Goal: find among 9 crystals that contain aluminium a crystal whose band gap is 0.482 eV, within 0.100 eV. Each candidate was calculated separately with PBEsol+D3(BJ) in VASP 6.6.1. The crystal structures had been relaxed with r2SCAN before these calculations.

The mean atomic mass was already known for every candidate and is listed below.

```
candidate,mean atomic mass (u)
InAlSb2 (I-42d),96.33
CaLaAlO4 (I4mm),38.57
SrAl2Se4 (Cccm),65.35
GaAlP2 (Cm),39.66
Al3GaO6 (R-3),24.67
AlInP2 (I-42d),50.94
AlGaIn2AsN3 (Cm),55.41
GaAlAs2 (Cm),61.64
Al2GaAs3 (P3m1),58.08
```

Earlier results for crystals that contain aluminium showed that those with a higher mean atomic mass mostly have a smaller band gap. This guided the choice of candidates.

The search began with Al2GaAs3. Its band gap was 1.068 eV. This was too high, so a crystal with a higher mean atomic mass came next: SrAl2Se4, whose mean atomic mass is 65.35 u. It gave 2.929 eV. This went the wrong way for SrAl2Se4, contrary to the rule of thumb. Clearly the mean atomic mass did not account for everything, and the search continued. Since the result was too high, we chose InAlSb2, with a higher mean atomic mass (96.33 u). Its result was 0.476 eV. So this was the crystal in question, found after three runs.